Selecting by maximum zone-centre phonon frequency without LO shift from a set of crystals of three elements

Calculations with MACE-MPA-0 in MACE 0.3.16, one candidate at a time, are used to find which of 12 crystals of three elements has a maximum zone-centre phonon frequency without LO shift of 617.10 cm⁻¹, within 10.00 cm⁻¹.

For each candidate, the mean nearest-neighbour distance is available from earlier calculations, as listed here.

| candidate | structure | mean nearest-neighbour distance (Å) |
|---|---|---|
| LuGaO3 | R3 | 2.0359 |
| GePb4C3 | Amm2 | 2.3564 |
| Fe3Ni2Pt | Pmma | 2.5415 |
| Sb4Te3Se3 | C2/m | 2.9095 |
| SnSiO3 | cubic perovskite | 2.0206 |
| ZrMoS2 | Pmm2 | 2.5306 |
| In2Fe4Co | R-3m | 2.5259 |
| Al4CuRh | C2/m | 2.6273 |
| AlNiRu | P3m1 | 2.4990 |
| Ba4PbO5 | I4/m | 2.7307 |
| Al8CoCu3 | C2 | 2.4818 |
| Pd6SiGe2 | P-6 | 2.4998 |

Among crystals of three elements, a larger mean nearest-neighbour distance mostly goes with a lower maximum zone-centre phonon frequency without LO shift, according to earlier results. This helps us choose the next candidate.

A calculation for Ba4PbO5 comes first and yields 275.88 cm⁻¹.

The value falls short, which points to a crystal with a smaller mean nearest-neighbour distance. For LuGaO3 (mean nearest-neighbour distance 2.0359 Å) the calculation yields 621.46 cm⁻¹.

After two runs, LuGaO3 reaches 621.46 cm⁻¹, which meets the target.